## Pressure required for a given lattice parameter a of Si3GeSn2 (I-4m2)

This memo describes a search for the pressure at which Si3GeSn2 (I-4m2) has a lattice parameter a of 4.1118 Å, with a tolerance of 0.0030 Å. The calculations use PBEsol in VASP 6.6.1. Only the following settings can be evaluated: 0, 1, 2 and 3 GPa.

At 0 GPa, the initial run gives 4.1312 Å. With the result too high, the next setting is chosen on the side indicated by physics: pressure usually shortens the lattice parameters. The run at 2 GPa returns 4.0923 Å. The linear estimate based on the last two runs is approximately 1.0 GPa. The closest setting that can be used is 1 GPa, and it yields 4.1112 Å. This meets the tolerance, and the search is complete after three runs.